### Finding the strain along [010] under uniaxial stress at which GaIn5Sb6 (Pm) has the wanted density

We want to find the strain along [010] under uniaxial stress at which the density of GaIn5Sb6 (Pm) comes to 5.701 g/cm³, to within 0.004 g/cm³, using PET-OMAD-S calculations in UPET. The calculations can be done at -1.2, 0, +1.2 and +2.4 % and at no other settings.

The search begins at +1.2 %, with a result of 5.638 g/cm³. Our current value was too low. Physics helps here: stretching a crystal usually lowers its density. That fixes the side of the next setting, 0 %, and the run there gave 5.668 g/cm³.

The last two runs define a straight line that crosses the target at about −1.3 %. At −1.2 %, the closest setting we can use, the result is 5.701 g/cm³. The value is within the tolerance, and we stopped the search at this point, after three runs in total.